This page records a search among 13 crystals of three elements for a mean nearest-neighbour distance of 2.47 Å (tolerance 0.03 Å). Calculations were done one by one with MACE-MPA-0+D3(BJ) in MACE. The table below lists the mean atomic mass of each candidate, which was already known.

| candidate | structure | mean atomic mass (u) |
|---|---|---|
| MgGeN2 | Pna2_1 | 31.24 |
| LuAlO3 | C2/m | 49.99 |
| CsICl2 | R-3m | 82.68 |
| Cs2CdF4 | I4/mmm | 64.89 |
| Mo2SeS3 | Cm | 61.18 |
| LuScO3 | R32 | 53.58 |
| CdSiO3 | C2/m | 37.70 |
| TiNiSn | half-Heusler | 75.09 |
| BaSnF4 | P4/nmm | 55.34 |
| YAlN2 | P-4m2 | 35.98 |
| GeSnF8 | C2/m | 34.33 |
| MgSiO3 | R-3c | 20.08 |
| In2PN | R3m | 68.66 |

Among crystals of three elements, a higher mean atomic mass has mostly gone with a larger mean nearest-neighbour distance in earlier results, so I let that guide which candidate to try. The first candidate is YAlN2, and its mean nearest-neighbour distance comes out as 2.02 Å. Since the result is below the target, I picked Mo2SeS3, with a higher mean atomic mass of 61.18 u. Its result is 2.43 Å. A straight line through the last two results puts the target at a mean atomic mass of about 63.64 u. The nearest candidate left is Cs2CdF4 (64.89 u), and it gives 2.45 Å. This crystal is the match, and the search is finished after three runs.